Target for this search: a band gap of 0.796 eV for GaCuO2 (P6_3/mmc), within 0.010 eV, set by choosing the biaxial strain in the (0001) plane. The runs are done with PBE in VASP. We can run the calculations at -1.5, 0, +1.5 and +3 %, and at no other settings.

The search begins at 0 %, which gives 0.762 eV. That is too low, and one run does not show which way to go, so a second run follows at +3 %. It gives 0.594 eV. That step went the wrong way, so the next run is at -1.5 %, on the other side. It gives 0.826 eV. The search ends without a setting that meets the tolerance. Results for the neighbouring settings -1.5 % and 0 % bracket 0.796 eV, yet both miss it. Closest is -1.5 %, with 0.826 eV, and linear interpolation places the target near -0.8 %.